Maximum instantaneous d-shell moment of crystals that contain aluminium: search for a target value

This search looked among 13 crystals that contain aluminium for one with a maximum instantaneous d-shell moment of 1.596 μB, within 0.040 μB, calculating one candidate after another with PBEsol+DMFT in w2dynamics. The structures used here came from an earlier relaxation with r2SCAN. The calculations assume a paramagnet at 600 K. Earlier calculations had already given the maximum lasting d-shell moment of every candidate. These values are listed below.

\begin{tabular}{lrr}
\hline
candidate & structure & max. lasting moment of a d shell (μB) \\
\hline
Ti4Al3 & P6/mmm & 0.2 \\
Al4FeOs & Pmc2\_1 & 0.5 \\
Ti2AlW & P4/mmm & 0.1 \\
Ta3NbAl12 & Im-3m & 0.2 \\
Ti3AlN4 & Pm-3m & 0.1 \\
Al5Mo & P6\_322 & 0.0 \\
TiAl5Co & P4/mmm & 0.1 \\
TiAl3 & I4/mmm & 0.2 \\
NbAl5AgW2 & Fmm2 & 0.1 \\
AlGaRu2 & P4/mmm & 0.1 \\
LiHfAlPd & F-43m & 0.0 \\
Ti4AlSiN2 & P-6m2 & 0.1 \\
AlCuO2 & R-3m & 0.0 \\
\hline
\end{tabular}

Among crystals that contain aluminium, earlier results had shown that the maximum instantaneous d-shell moment was mostly larger where the maximum lasting d-shell moment was larger. The candidates were picked with this in mind. For Ta3NbAl12, the first candidate, the maximum instantaneous d-shell moment came out as 1.722 μB. Being too high, the result pointed to a smaller maximum lasting d-shell moment. Ti2AlW (0.1 μB) was calculated next and gave 1.613 μB. That result was within the tolerance, and the search among the crystals ended with this one.